# Determination of the pressure that gives TaVO5 (I4mm) a prescribed minimum direct gap

Calculations with PBE in SIESTA 5.4.2 are used to find the pressure at which the minimum direct gap of TaVO5 (I4mm) comes to 0.214 eV, allowing a deviation of 0.020 eV. Before these calculations, the structures were relaxed with a different method, PBEsol. The available settings are restricted to 0, 5, 10 and 20 GPa, and no intermediate values can be computed.

The initial run is made at 0 GPa. It gives 0.148 eV. A value that is too low at the extreme setting used first confines the search to one side. Accordingly, the next run is made at 10 GPa and gives 0.281 eV. On a linear estimate from the preceding two runs, the target should be met near 5.0 GPa. The next run is at 5 GPa, the nearest setting available, and gives 0.207 eV. It agrees with the target of 0.214 eV within the tolerance, which concludes the search.